# Films with (0001) faces: which one has the wanted work function

Which of 12 films with (0001) faces has a work function of 4.32 eV, within 0.07 eV? Candidates are calculated one at a time with PBE using VASP.

For reference, the table gives the mean nearest-neighbour distance of all candidates. The numbers are from earlier calculations.

```
candidate     crystal structure                     film  mean nearest-neighbour distance (Å)
Al3Pd2(0001)              P-3m1                    5.2 Å                                2.570
Sc3Cd(0001)            P6_3/mmc                   15.6 Å                                3.143
LiZn3(0001)            P6_3/mmc                    8.7 Å                                2.727
Co(0001)                      –  14 Å, Co at the surface                                2.444
Pt2Rh(0001)           CdI2 type                   20.4 Å                                2.741
Cu(0001)                    hcp                   10.6 Å                                2.557
Re(0001)               P6_3/mmc                   15.7 Å                                2.692
MgCd3(0001)            P6_3/mmc                    5.1 Å                                3.124
In3Ni2(0001)              P-3m1                   10.7 Å                                2.664
TiTa(0001)                    –   9 Å, Ta at the surface                                2.875
Sn3N4(0001)              P6_3/m                    8.7 Å                                2.031
Mn3Ir(0001)                   –   8 Å, Mn at the surface                                2.379
```

Among films with (0001) faces, a larger mean nearest-neighbour distance usually goes with a smaller work function. The search uses this to pick the next candidate. The first crystal tried is Sc3Cd(0001), with a work function of 3.67 eV. The result is below the target. The next candidate should have a smaller mean nearest-neighbour distance. That is TiTa(0001), at 2.875 Å, which gives 4.91 eV. A linear estimate from the last two results points to a mean nearest-neighbour distance near 3.003 Å. The closest remaining candidate is MgCd3(0001) (3.124 Å). Its result is 3.85 eV. The search ends here without a match. Based on the results so far and the rule that guided the search, the wanted crystal should have a mean nearest-neighbour distance between 2.875 Å and 3.124 Å. None of the untried candidates falls in that range. The closest result was that of MgCd3(0001), at 3.85 eV.